Finding the thickness of a film with (10-11) faces that gives CaZn2Sb2 (P-3m1) a chosen band gap

At which thickness of a film with (10-11) faces does CaZn2Sb2 (P-3m1) have a band gap of 0.47 eV, within 0.02 eV? Calculations with PBE in GPAW 26.7.0 provide the answer. Runs exist for 3.5, 6.9, 10.4 and 13.8 Å and for no other settings, so the question has to be answered on this grid.

A first calculation at 13.8 Å yields 0.35 eV.

Since the first run, made at the end of the range, gave a value that was too low, every setting that could raise it lies on the same side. We take 6.9 Å next and find 0.59 eV.

With the target between the values at 6.9 Å and 13.8 Å, the next setting is 10.4 Å, between the two, and the result is 0.46 eV.

Since this lies within the tolerance, no further runs are needed. In total the search took three runs.

All of the runs discussed so far are collected in the following table in the order they were carried out.

```
thickness (Å)	band gap (eV)
13.8	0.35
6.9	0.59
10.4	0.46
```